Screening crystals of space group R-3c that contain selenium for a chosen mean nearest-neighbour distance

Which of 9 crystals of space group R-3c that contain selenium has a mean nearest-neighbour distance of 2.62 Å, within 0.02 Å? To answer this, the mean nearest-neighbour distance was calculated one candidate at a time using PET-MAD-S 1.6 in UPET 0.3.1. The table below lists the known mean atomic mass of all the candidates.

| candidate | mean atomic mass (u) |
|---|---|
| Al2Se3 | 58 |
| ScBSe3 | 59 |
| AlGaSe3 | 67 |
| LaAlSe3 | 81 |
| YAlSe3 | 71 |
| TeSe3 | 91 |
| SeO3 | 32 |
| In2Se3 | 93 |
| AlBiSe3 | 95 |

For crystals of space group R-3c that contain selenium, earlier results indicate that a higher mean atomic mass usually goes together with a larger mean nearest-neighbour distance. This helped in deciding which candidate to try. The first candidate is SeO3, whose mean nearest-neighbour distance comes out as 1.81 Å. The value is below the target, so the search moves to a candidate with a higher mean atomic mass. This is LaAlSe3, whose mean atomic mass is 81 u, and it gives 2.62 Å. This is close enough to the target of 2.62 Å, so this crystal is the one that was sought, found after two runs.